Worked example: choosing among crystals of space group P3m1 that contain nitrogen by density

Which of 17 crystals of space group P3m1 that contain nitrogen has a density of 12.1 g/cm³, to within 0.3 g/cm³? We calculate the density for one candidate at a time, using PBEsol in Quantum ESPRESSO 7.5.

The mean atomic mass is already known for every candidate and is listed in the table below.

| candidate | mean atomic mass (u) |
|---|---|
| AlGa4InN6 | 42 |
| HfV2WN4 | 65 |
| Sc2InN3 | 41 |
| ZrHfMoN3 | 68 |
| In3Sb2N | 100 |
| ScGa4InN6 | 44 |
| Hf2NbCN2 | 82 |
| Ti3TaAl2N2 | 51 |
| TaWCN | 98 |
| ScTiN2 | 30 |
| AlGa5SbN5 | 47 |
| AlGaB2N4 | 22 |
| YAl2InN4 | 39 |
| NbMoN | 68 |
| Ga2In4As3N3 | 72 |
| AlSbAsN | 59 |
| ZrTi2W3N6 | 69 |

Earlier results give a useful hint here. For crystals of space group P3m1 that contain nitrogen, a higher mean atomic mass mostly goes together with a higher density, so we can use the mean atomic mass of each candidate to guide the choice.

The first candidate is Sc2InN3, and its density comes out as 4.7 g/cm³. Since the result is too low, we choose TaWCN, whose mean atomic mass of 98 u is higher. The calculation gives 15.4 g/cm³. The straight line through the two latest results meets the target at a mean atomic mass of about 80 u. Among the remaining crystals Hf2NbCN2, with 82 u, is closest, and its result is 12.0 g/cm³. With this result the search ends, since the crystal matches the target of 12.1 g/cm³.